Finding a crystal with a wanted ionisation energy among single layers

Among 9 single layers, which has an ionisation energy of 8.4 eV? We accept a deviation of 0.1 eV. The ionisation energy comes from r2SCAN+D3(BJ) calculations in VASP, one candidate at a time. PBE+D3(BJ) was used for the relaxation that preceded these calculations.

The table below shows the band gap of each candidate, as found in earlier calculations.

```
candidate  band gap (eV)
MgCl2                7.0
MgBr2                5.7
P2Se3                2.1
Al2SeS               2.4
Mg2ZnCl6             5.8
MgI2                 4.2
SiP2                 1.5
SnPb3I8              2.6
Sb4Te3S3             0.8
```

A guide for single layers: when the band gap is larger, the ionisation energy is mostly higher. Earlier results show this. We start with P2Se3, which gives 5.7 eV. That is too low. So we take a crystal with a larger band gap: MgCl2, at 7.0 eV. It gives 8.6 eV. The result exceeds the target, so a smaller band gap is needed. Mg2ZnCl6 has 5.8 eV and gives 8.4 eV. So Mg2ZnCl6 is the answer, with 8.4 eV. In total, three runs were needed.